The task is to find which of 11 crystals that contain indium has a band gap of 1.727 eV, within 0.080 eV. The band gap is calculated for one candidate at a time, with TPSS in VASP 6.6.1. Before these calculations, all structures were relaxed with PBEsol. The table below lists the known mean atomic mass of each candidate.

```
candidate,structure,mean atomic mass (u)
Y2InCu3O6,C2/m,48.27
In2AsP,Cm,83.88
AlGaIn2Sb4,Pm,101.67
InCu7O4,P2/m,51.97
VInO4,P2/c,38.29
InCuO2,P6_3/mmc,52.59
VInO4,C2/m,38.29
Y3AlIn2N6,P31m,50.62
Ga3In3Sb2P4,P3m1,76.75
AlInSbP,Pmm2,73.63
ZrHf6InN8,Fm-3m,86.81
```

The choice of candidates is guided by earlier results. For crystals that contain indium, those with a higher mean atomic mass mostly have a smaller band gap.

1. InCuO2 is calculated first. It gives 0.404 eV.
2. The result is too low. So the search turns to a lower mean atomic mass. The choice is VInO4 (P2/c), at 38.29 u. Its result is 1.735 eV.

This value is close enough to the target. No further crystal is checked.